Goal: a band gap of 2.0 eV, within 0.1 eV, among 10 crystals that contain zinc. Candidates are run singly with LDA in SIESTA 5.4.2.

Earlier calculations give the formation energy for each candidate:

```json
[
  {"candidate": "ZnSiSb2", "structure": "P3m1", "formation energy (eV/atom)": 0.22},
  {"candidate": "Zn3CuSn2", "structure": "Pmm2", "formation energy (eV/atom)": 0.19},
  {"candidate": "Zn2Al3InO8", "structure": "R-3m", "formation energy (eV/atom)": -2.73},
  {"candidate": "Mg2Zn3TeS4", "structure": "R3m", "formation energy (eV/atom)": -0.98},
  {"candidate": "CaZn3Cu2", "structure": "Cmmm", "formation energy (eV/atom)": -0.21},
  {"candidate": "MnZnS2", "structure": "P4/mmm", "formation energy (eV/atom)": -0.57},
  {"candidate": "Li3ZnPt3Sn", "structure": "Pmm2", "formation energy (eV/atom)": -0.48},
  {"candidate": "BaZnSO", "structure": "Cmcm", "formation energy (eV/atom)": -2.14},
  {"candidate": "Sc3Zn2InO8", "structure": "R-3m", "formation energy (eV/atom)": -2.98},
  {"candidate": "Zn3CdSe4O12", "structure": "P-1", "formation energy (eV/atom)": -1.30}
]
```

Earlier results for crystals that contain zinc show that those with a higher formation energy mostly have a smaller band gap. This guides the choice of the next candidate. First run: Li3ZnPt3Sn, giving 0.0 eV. To raise the value, BaZnSO (formation energy −2.14 eV/atom, so lower) is tried: 2.0 eV. BaZnSO meets the target with 2.0 eV, after two runs.